We search 9 point defects in crystals that contain arsenic for one with a maximum gap near the Fermi level of 0.815 eV, within 0.040 eV, and calculate the maximum gap near the Fermi level with PBE+D3(BJ) in GPAW 26.7.0 for one candidate at a time.

The candidates and their distances to the site's neighbours, known from earlier calculations, appear in the table.

| candidate | crystal structure | defect | mean distance to neighbours (Å) |
|---|---|---|---|
| TiAsCl | P3m1 | Sc-doped, −1% biaxial strain in the (0001) plane, cell of 27 atoms | 2.582 |
| AlAsSe2S2 | P-4 | Sb-doped, cell of 24 atoms | 2.465 |
| SbAsF6 | Pm | Si-doped, cell of 32 atoms | 1.633 |
| As2S3 | C2/m | Si-doped, cell of 30 atoms | 2.337 |
| As4P3Cl3 | Pc | S-doped, cell of 40 atoms | 2.523 |
| Al3Sb2As | P3m1 | 25% Si | 2.488 |
| As2Se3 | C2/m | S-doped, cell of 30 atoms | 2.507 |
| AlInAsP | Pmm2 | 25% S | 2.541 |
| Al2AsP | P-4m2 | Te-doped, cell of 32 atoms | 2.687 |

For point defects in crystals that contain arsenic, earlier results show that the maximum gap near the Fermi level mostly falls as the distance to the site's neighbours rises, with a larger distance to the site's neighbours giving a smaller maximum gap near the Fermi level. This steers the search. For S-doped As4P3Cl3, the first candidate, we get 0.431 eV. Too low. We therefore turn to Si-doped As2S3, whose distance to the site's neighbours is smaller at 2.337 Å, and obtain 0.813 eV. This crystal meets the criterion, and the search closes.